The task is to find the strain along [111] under uniaxial stress at which MgO (rock salt) has a transverse strain of 0.21 %, within 0.04 %. For this, calculations are made with PBE in GPAW. Runs are restricted to a fixed set of settings, namely -3, -1.5, +1.5 and +3 %.

The search is started at +3 %, where -0.36 % is obtained. A value that is too low has been obtained. As a crystal that is stretched in one direction usually shrinks across it, the next run is made at -1.5 %. This run yields 0.23 %. The difference from the target, 0.21 %, is now within the tolerance, so the search can be ended.